### Matching a required effective electron mass across crystals that contain yttrium

Using PBE in the unnamed plane-wave code, we calculated the effective electron mass for one candidate at a time in order to find which of 14 crystals that contain yttrium reaches 0.364 mₑ within 0.020 mₑ. For reference, the previously calculated band gap of each candidate is given in the table.

```
candidate     structure  band gap (eV)
Y2ScIn3N6            Pm            0.8
YScAl2In4N8        Fmm2            0.5
YGa2N3            P-3m1            1.1
Y2Al2GaInN6          P1            2.3
YAlIn2N4             Cm            0.7
YNbO4              P2_1            2.9
YSc3GaN5            R3m            0.4
LiYZr2O6           Amm2            3.5
Y2SiGeO7             Cm            4.4
YAl2GaN4         I4/mmm            1.5
Cs2LaYZn2Te6       C2/m            1.5
Y2ScGaN4           R-3m            0.6
Y2Sc3GaN6          C2/m            0.5
YGa5N6             P3m1            1.5
```

Among crystals that contain yttrium, earlier results show that a larger band gap generally goes with a larger effective electron mass. This trend guided the choice of candidates. We began with Y2ScIn3N6, for which the effective electron mass was calculated to be 0.289 mₑ. To raise the value, a candidate with a larger band gap was selected. YGa2N3, with 1.1 eV, gave 0.290 mₑ. The result lies below the target. The next candidate, YAl2GaN4, has a larger band gap (1.5 eV) and gave 0.194 mₑ. The result for YAl2GaN4 moved away from the target, contrary to the rule of thumb, which indicates that the band gap is not the only factor. The search was nevertheless continued. Since the value was too low, Y2Al2GaInN6 was calculated next, its band gap of 2.3 eV being larger. The result was 0.365 mₑ. As the value lies within the tolerance, this is the crystal sought, found after four runs.